Which of 13 crystals of two elements has a maximum zone-centre phonon frequency without LO shift of 249.5 cm⁻¹, within 10.0 cm⁻¹? We answer this by calculating the maximum zone-centre phonon frequency without LO shift of one candidate after another with r2SCAN in the unnamed plane-wave code.

Values of mean nearest-neighbour distance for all candidates, known from earlier calculations, are collected in the table below.

```
candidate     structure  mean nearest-neighbour distance (Å)
Ga2Pt      antifluorite                               2.5684
InRh          CsCl type                               2.7749
Si3Ge             P-4m2                               2.3711
TiCu3        Cu3Au type                               2.6453
Th3Si2           P4/mbm                               2.8742
In2Se3             C2/m                               2.6214
Cu2Ru         CdI2 type                               2.5491
V2O5               Pmmn                               1.6866
TiS2           P4_2/mnm                               2.3693
TaW                Cmmm                               2.7744
SnPb              I-4m2                               3.1447
Ta3W              Fm-3m                               2.8260
Cu3Sn              Pmmn                               2.6093
```

Earlier results for crystals of two elements show that those with a larger mean nearest-neighbour distance mostly have a lower maximum zone-centre phonon frequency without LO shift. This guides the choice of candidates.

The first candidate is TiS2, with a calculated maximum zone-centre phonon frequency without LO shift of 403.9 cm⁻¹. Since the result exceeds the target, the next candidate has a larger mean nearest-neighbour distance. This is Ga2Pt (2.5684 Å), which gives 166.7 cm⁻¹. A straight line through the two most recent results meets the target at a mean nearest-neighbour distance near 2.4989 Å. The nearest remaining candidate, Cu2Ru with 2.5491 Å, gives 240.8 cm⁻¹. This crystal is therefore the one sought, found after three runs.